Finding a wanted formation energy among crystals that contain lanthanum

Among 13 crystals that contain lanthanum, you look for a formation energy of −2.607 eV/atom, with a tolerance of 0.100 eV/atom. The calculations run one by one in VASP with PBEsol.

The table below lists the mean nearest-neighbour distance of each candidate, taken from earlier calculations.

| candidate | structure | mean nearest-neighbour distance (Å) |
|---|---|---|
| LaNbO4 | I4_1/a | 1.9692 |
| LaCdHg2 | Heusler | 3.1585 |
| LaIn6 | P4/nbm | 2.9247 |
| LaCo2Ge2 | I4/mmm | 2.4935 |
| La2CoO4 | I4/mmm | 2.1222 |
| La2AuO4 | I4/mmm | 2.2546 |
| Li2La2Ge3 | Cmcm | 2.7285 |
| LaIn2Ni | Cmmm | 2.7443 |
| KLaZr2O6 | I-42m | 2.1925 |
| La5Ge3 | P6_3/mcm | 3.1051 |
| LaCeOs4 | F-43m | 2.8376 |
| LaYGa2O6 | P4/mmm | 2.0639 |
| KLaS2 | R-3m | 2.9663 |

Among crystals that contain lanthanum, those with a larger mean nearest-neighbour distance mostly have a higher formation energy in earlier results, and this guides our choice.

KLaS2 comes first, with a formation energy of −1.923 eV/atom.

To bring the value down, you take Li2La2Ge3, with a smaller mean nearest-neighbour distance (2.7285 Å), and obtain −0.755 eV/atom.

With Li2La2Ge3, the value moves the wrong way. The mean nearest-neighbour distance does not tell the whole story, so you keep searching. To bring the value down, you take La2CoO4, with a smaller mean nearest-neighbour distance (2.1222 Å), and obtain −2.731 eV/atom.

Joining the last two results by a straight line, you expect the target at a mean nearest-neighbour distance of about 2.1602 Å. You pick KLaZr2O6, at 2.1925 Å, and get −3.293 eV/atom.

The result for KLaZr2O6 moves away from the target, against the rule of thumb, so the mean nearest-neighbour distance is not all that counts. The search continues. Since the value falls short of the target, LaCo2Ge2 comes next, with a larger mean nearest-neighbour distance of 2.4935 Å. It gives −0.637 eV/atom.

A linear estimate from the last two results points to a mean nearest-neighbour distance near 2.2702 Å. The closest remaining candidate is La2AuO4 (2.2546 Å), which yields −2.562 eV/atom.

The value is close enough to −2.607 eV/atom, so this crystal is the answer.